Among 13 crystals that contain rubidium, I wanted to find one with a Debye temperature of 90.9 K, allowing 8.0 K. Rather than calculating all of them, I computed the Debye temperature with PBE in Quantum ESPRESSO 7.5 for one candidate after another. The table below gives the volume per atom for each candidate, as obtained in earlier calculations.

```
candidate            volume per atom (Å³)
RbKCd2F6 (Fm-3m)                    18.02
Rb2WCl6 (Fm-3m)                     29.45
Rb2SiF6 (Fm-3m)                     17.91
Cs2Rb2PI (R-3m)                     56.13
Rb2WI6 (Fm-3m)                      42.58
RbLiH2 (P4/mmm)                     19.88
Rb2WBr6 (Fm-3m)                     34.31
Rb2S (antifluorite)                 39.57
RbSrCl3 (Cmcm)                      33.42
CsRbNa2H4O4 (Cm)                    18.62
Cs2Rb2PCl (R-3m)                    48.40
CsRbHfCl6 (F-43m)                   32.87
RbKH2 (P4/mmm)                      25.49
```

My choice is guided by earlier results for crystals that contain rubidium, in which those with a larger volume per atom mostly show a lower Debye temperature. The first candidate is CsRbNa2H4O4, with a Debye temperature of 171.4 K. As the value is too high, I went on to CsRbHfCl6, whose volume per atom of 32.87 Å³ is larger. The calculation gives 120.6 K. A linear estimate from the last two results places the target near a volume per atom of 41.20 Å³. The closest remaining candidate is Rb2WI6 (42.58 Å³), which gives 86.7 K. This is the crystal I was looking for, so the search ends here, after three runs.